Search across 10 crystals of space group C2/m that contain sulfur. Target minimum direct gap: 1.57 eV ± 0.03 eV. Each candidate is run with r2SCAN in VASP. For each candidate, volume per atom is already known from earlier calculations:

| candidate | volume per atom (Å³) |
|---|---|
| Pb4SeS3 | 27.3 |
| Mg3Zn2Cd3S8 | 18.3 |
| HfTiPt2S8 | 20.5 |
| Pb2SeS | 28.0 |
| Pb5SeS4 | 27.2 |
| Sn2Pb3S5 | 25.8 |
| TaSN | 19.5 |
| Pb6Te2SeS3 | 29.7 |
| NaAu3S2 | 23.3 |
| ZrPtSn2S8 | 22.9 |

Earlier results on crystals of space group C2/m that contain sulfur show a trend: where volume per atom is larger, minimum direct gap is mostly smaller. Candidates are chosen with this in mind.

Pb2SeS is run first and gives 0.70 eV.

The result is below target, so HfTiPt2S8, with a smaller volume per atom of 20.5 Å³, is next. It gives 0.89 eV.

This lies below the target. A crystal with a smaller volume per atom is tried next: Mg3Zn2Cd3S8, at 18.3 Å³. The result is 1.55 eV.

Target met. This crystal ends the search after three runs.